Calculations with PBEsol in Quantum ESPRESSO are used to find the biaxial strain in the (001) plane for which K2PtCl6 (Fm-3m) attains a band gap of 1.56 eV, to within 0.01 eV. The settings considered here are restricted to -2.25, -1.5, -0.75 and 0 %.

At 0 %, a value of 1.67 eV is obtained. Since the result at the outermost setting already exceeded the target, only settings on one side were left. The calculation was then repeated with −1.5 %, which gave 1.56 eV. This meets the target: at −1.5 %, a value of 1.56 eV is obtained, after two runs in total.